Among 9 crystals that contain aluminium, a crystal is sought whose shear modulus equals 31.18 GPa to within 4.00 GPa. Candidates are calculated one after the other with PET-MAD-S 1.6+D3(BJ) in UPET.

Earlier calculations provide the volume per atom for each candidate, as given in the following table.

| candidate | structure | volume per atom (Å³) |
|---|---|---|
| AlGaInP3 | P3m1 | 21.791 |
| Al2Ga2InSb5 | Cm | 29.782 |
| Al3As2P | Cc | 21.778 |
| ZnAlPS | R3m | 19.731 |
| Al4GaN5 | R3m | 10.525 |
| Al2SeS | P6_3mc | 23.296 |
| Al2GaBN4 | I-42m | 9.242 |
| AlGa4P5 | I-4 | 19.997 |
| Al4As3P | P-43m | 21.986 |

In earlier results for crystals that contain aluminium, the volume per atom and the shear modulus mostly move in opposite directions: a larger volume per atom goes with a lower shear modulus. This is used to select candidates.

The first crystal calculated is AlGa4P5, with the result 49.56 GPa.

Since the value is too high, a candidate with a larger volume per atom follows, namely Al4As3P with 21.986 Å³. The calculation gives 42.16 GPa.

A straight line through the last two results puts the target at a volume per atom of about 24.937 Å³. Of the remaining candidates, Al2SeS comes nearest (23.296 Å³), and it gives 19.10 GPa.

The search ends here without a match. Taken together with the guiding rule, the results so far place the volume per atom of the wanted crystal between 21.986 Å³ and 23.296 Å³, yet none of the untried candidates falls in this interval. The closest result, obtained after three runs, was that of Al4As3P, at 42.16 GPa.